The question is which of 16 crystals that contain sulfur reaches a band gap of 3.982 eV, with a tolerance of 0.200 eV. PBE+D3(BJ) calculations in GPAW test one candidate at a time. Before these calculations, all structures had been relaxed with PBE.

Known for all candidates is the mean atomic mass, listed here:

```
candidate   structure  mean atomic mass (u)
KNa2S3           Amm2                    30
Zn4TeSeS2       P-4m2                    67
SiS2            I-42d                    31
ZnSO4            Pnma                    27
Ga6SbPS4         C2/m                    58
CuPb4Se4S4        R3m                   103
Zn2CdS3          Imm2                    57
Ga2SeS         Pmn2_1                    63
BaS         rock salt                    85
SrAl2S4          Cccm                    39
CuSbS2           Pnma                    62
Sn4TeSeS6          Cm                    73
Cd3Se2S            Cc                    88
ZnPb4Se4S4        R3m                   103
Hg4SeS3          Amm2                   122
RbCd2AsS        I-4m2                    83
```

Within crystals that contain sulfur, mean atomic mass and band gap mostly move in opposite directions in earlier results, with a higher mean atomic mass giving a smaller band gap. This guides which candidate comes next. Sn4TeSeS6 comes first. Its band gap is 0.286 eV. Since the value is too low, KNa2S3 follows, with its lower mean atomic mass of 30 u. The result is 1.075 eV. Too low, so the search moves to a lower mean atomic mass. ZnSO4, at 27 u, gives 3.847 eV. It is therefore the crystal that was sought, and no further candidates need checking.